Using CP2K 2026.2 with PBEsol, we locate the pressure at which NbW (CsCl type) reaches a mean nearest-neighbour distance of 2.724 Å to within 0.003 Å. The available settings are limited to 0, 4, 8 and 16 GPa.

We start at 0 GPa and obtain 2.778 Å. So far the result is too high. From physics, pressure usually brings the atoms closer together. This points to 8 GPa, and the run gives 2.750 Å. A straight line through the last two runs reaches the target at about 15.4 GPa. The nearest available setting is 16 GPa, which gives 2.725 Å. This lies within the tolerance of the target, and the search ends here.